Using PBEsol in VASP 6.6.1, we calculate the effective electron mass of 13 crystals that contain aluminium one after the other until one reaches 0.197 mₑ within 0.020 mₑ. The following table gives, for every candidate, the band gap known from earlier calculations.

```
candidate    structure  band gap (eV)
Al2Cl3F3          Fmmm          2.194
Al2InSbP2        I-4m2          0.872
Al4GaSb5          Imm2          0.905
AlIn4AsP4           Cm          0.727
Al2In2Sb3As       Fmm2          0.395
Sc3AlGa4O12         P1          3.081
AlGa4As4P         Imm2          0.897
ScAlBi2O6         I4/m          1.149
LiAlTe2          I-42d          2.240
KAlSiO4           P6_3          4.529
LaScAlInO6         I-4          1.890
ScAlCdO4           R3m          1.706
YAl2InN4            Cm          1.466
```

Within crystals that contain aluminium, a crystal with a larger band gap mostly also has a larger effective electron mass, according to earlier results. The choice of the next candidate rests on this.

We begin with LiAlTe2, which gives 0.381 mₑ. Since the result exceeds the target, the next candidate has a smaller band gap. We take Al2InSbP2 (0.872 eV) and find 0.190 mₑ. This crystal matches the target 0.197 mₑ and ends the search after two runs.